**Screening of crystals that contain gallium for a target minimum direct gap**

Which of 13 crystals that contain gallium has a minimum direct gap of 4.1 eV, within 0.1 eV, is determined by calculating the minimum direct gap for one candidate at a time with HSE06@PBE in GPAW. Structural relaxation had been carried out separately, with PBEsol, prior to these calculations. For every candidate, the mean atomic mass is available in advance, as listed here.

| candidate | structure | mean atomic mass (u) |
|---|---|---|
| GaB2P3 | Imm2 | 30.7 |
| Ga3SbAs2 | Cc | 80.1 |
| AlGa2BN4 | Cm | 29.2 |
| GaBO3 | R-3c | 25.7 |
| Al4Ga2As5P | Cm | 54.4 |
| Al2GaIn2P5 | Cm | 50.8 |
| Al2GaInO6 | P-3m1 | 33.5 |
| Ga5InAs6 | R3 | 76.1 |
| Al3GaB2P6 | P31m | 29.8 |
| SrLiGaP2 | I-4m2 | 45.2 |
| YAl2Ga2InP6 | Cm | 48.6 |
| Ga8AsP7 | R3 | 53.1 |
| AlGa2N3 | R3 | 34.7 |

A trend is known from earlier results for crystals that contain gallium: a higher mean atomic mass mostly goes with a smaller minimum direct gap. It is applied here to guide the choice.

The search starts with Al3GaB2P6, which gives 2.1 eV.

As the last value lies below the target, GaBO3, with a lower mean atomic mass of 25.7 u, follows. It yields 6.0 eV.

A linear estimate from the last two results places the target at a mean atomic mass near 27.7 u. The closest remaining candidate is AlGa2BN4, at 29.2 u, which yields 4.1 eV.

This result is close enough to 4.1 eV, and the crystal is taken as the one sought. In total, three runs were made.